### Searching films that contain lead for a target band gap

The goal is a band gap of 3.233 eV, within 0.080 eV, among 8 films that contain lead. Each candidate is calculated in turn, using PBE in VASP 6.6.1. The table below lists the mean nearest-neighbour distance for each candidate, as known from earlier calculations.

```
candidate       crystal structure    film  mean nearest-neighbour distance (Å)
LiPb(110)               CsCl type   9.9 Å                               3.0668
InPbTe2(11-20)               R-3m   4.5 Å                               3.0153
SnPbTe2(110)               P4/mmm   9.7 Å                               3.1746
PbCO3(001)                   Pnma  17.1 Å                               1.5534
MgPb(110)                  P4/mmm  15.7 Å                               3.2043
Pb2SeS(11-20)                R-3m   4.3 Å                               2.7629
AuSn2Pb2(100)                Aea2  10.4 Å                               2.8703
CdPb3S4(11-20)               R-3m   4.2 Å                               2.6608
```

Earlier results for films that contain lead show that those with a larger mean nearest-neighbour distance mostly have a smaller band gap. This guides the choice of candidates. A first run on InPbTe2(11-20) yields 0.000 eV. Too low. Moving to a smaller mean nearest-neighbour distance, we try PbCO3(001) (1.5534 Å) and get 3.241 eV. That matches the target of 3.233 eV, and the search among crystals stops here.